# Adjusting pressure to reach a target lattice parameter a for Ti2TaNbCo8 (R3m)

I want the pressure that brings the lattice parameter a of Ti2TaNbCo8 (R3m) to 4.6886 Å, within 0.0030 Å, and I find it through PET-OMat-S calculations in UPET. Only the following settings can be used for a run: 0, 2.5, 5 and 7.5 GPa.

My first run is at 0 GPa and gives 4.7271 Å.

So far the result has been too high. Pressure usually shortens the lattice parameters, which is why I chose 5 GPa for the next run. The result was 4.6893 Å.

The search is complete after two runs, as the result falls within the tolerance.